Target: a change in volume per atom of -5.806 % for W3MoO12 (I4mm), within 0.200 %. The setting varied is pressure, and each run uses PBEsol in VASP. The available settings are limited to 3, 6, 9 and 12 GPa.

The first run, at 3 GPa, gives -1.714 %.
The first run used a setting at one end of the available range, and its value was too high. Only settings on one side therefore remain, and the next is 9 GPa, which gives -4.489 %.
A linear estimate from the last two runs puts the target near 11.8 GPa. The closest setting available, 12 GPa, gives -5.701 %.
This is within the tolerance, so the search ends.